**BaPbSO (R3m): finding the strain along [0001] under uniaxial stress that gives a chosen density**

For BaPbSO (R3m) I wanted the strain along [0001] under uniaxial stress at which the density reaches 6.477 g/cm³, within 0.006 g/cm³. I searched for it with MACE-MPA-0 calculations in MACE 0.3.16. Runs can be done at -2, -1, 0, +1 and +2 % and at no other setting.

I started at +1 %, which gave 6.493 g/cm³. At this point the result was too high. It is known that stretching a crystal usually lowers its density, and that told me which side to search on. The next setting was +2 %, with a result of 6.463 g/cm³. This search ended without a match. +1 % and +2 % are next to each other among the available settings, and their results enclose 6.477 g/cm³, yet both fall outside the tolerance. I record +2 % as the closest, with 6.463 g/cm³. Interpolating linearly between them puts the target at about +1.5 %.